Which of 9 crystals that contain aluminium has an effective electron mass of 0.31 mₑ, within 0.02 mₑ? The search answers this by calculating one candidate at a time with PBE in GPAW. For each candidate, the minimum direct gap is already known from previous calculations. The table collects these values.

| candidate | minimum direct gap (eV) |
|---|---|
| Al2In2CdHgO8 (Pm) | 0.58 |
| AlGaIn2O6 (R3) | 2.01 |
| ScAl2InN4 (P4mm) | 0.86 |
| Al3BiSb2 (I-4m2) | 0.68 |
| LaSc2AlO6 (R3) | 4.31 |
| Al4C3 (R-3m) | 2.00 |
| LaYAl2O6 (I-42m) | 3.68 |
| AlP (zinc blende) | 3.06 |
| Zn2AlCuSe4 (I-42m) | 0.82 |

Among crystals that contain aluminium, a larger minimum direct gap mostly goes with a larger effective electron mass. The search uses this to pick candidates.

1. A first calculation for LaYAl2O6 yields an effective electron mass of 0.66 mₑ.
2. The value is above the target. The next candidate should have a smaller minimum direct gap. AlGaIn2O6 has 2.01 eV, and it gives 0.21 mₑ.
3. Too low a value calls for a larger minimum direct gap. The next candidate is AlP, at 3.06 eV. The result is 0.32 mₑ.

The tolerance is met. The search ends after three runs.